Which biaxial strain in the (001) plane gives BaSrHf2O6 (P4/mmm) a density of 7.60 g/cm³? We accept results within 0.04 g/cm³. The calculations use VASP with r2SCAN. We can only run the calculation at -3, -1.5, 0, +1.5 and +3 %. No other settings are available.

The first run, at 0 %, gives 7.97 g/cm³. The last run gives a value that is too high. The next setting follows from the fact that stretching a crystal usually lowers its density. It is +1.5 %, and it gives 7.78 g/cm³. By a straight line through the last two runs, the target lies near +2.9 %. The nearest setting is +3 %. It yields 7.61 g/cm³. The result lies within the tolerance of the target value. We stop.